### A search among crystals that contain silicon for a prescribed formation energy

Sequential PBEsol calculations in VASP are used to identify, among 17 crystals that contain silicon, a crystal with a formation energy of -1.961 eV/atom within 0.100 eV/atom. The volume per atom of the candidates, known from previous calculations, is listed below.

```
candidate              volume per atom (Å³)
Cs2SiAsP (Ima2)                        33.5
Hf5Pt3Si8 (Pm)                         16.0
FeSiAs (half-Heusler)                  13.8
HfCo6Si2Ge4 (P-6m2)                    12.3
HfNi6Si3Ge3 (P-6m2)                    12.5
Hf3Si3N8 (P-6)                         13.4
TiNbSi2 (R-3m)                         16.2
Mo4SiGe7 (Pm)                          15.3
ZrTiV4Si12 (P2)                        13.3
NiRu3Si3Ge (Pm)                        13.3
SiGe2SnO8 (Cmmm)                        9.7
Pt2SiGe (Pmma)                         15.0
HfTiSi2Ge2 (F222)                      15.6
CuSiSbS (R3m)                          21.4
SiO2 (Fddd)                            13.9
Hf3SiO8 (Immm)                         11.2
CdAg2SiTe4 (I-42m)                     30.5
```

Among crystals that contain silicon, previous calculations indicate that those with a larger volume per atom mostly have a higher formation energy, which is used to select the next candidate.

The first calculation, for HfNi6Si3Ge3, yields -0.507 eV/atom. This is above the target, so the next candidate has a smaller volume per atom: SiGe2SnO8, with a volume per atom of 9.7 Å³. It gives -1.987 eV/atom. With this result, the crystal matching the target of -1.961 eV/atom is found.